The search determines the biaxial strain in the (0001) plane at which the volume per atom of SiC (P3m1) reaches 10.720 Å³ to within 0.030 Å³, using PBE calculations in GPAW 26.7.0. The runs are restricted to 0, +1, +2 and +3 %.

A first calculation at 0 % yields 10.547 Å³. The value so far is too low. Since stretching a crystal usually gives it more volume, the next run uses +2 %, which gives 10.931 Å³. A linear estimate places the target at about +0.9 %. The run at the nearest setting, +1 %, yields 10.738 Å³. This is within the tolerance of the target, and the search ends.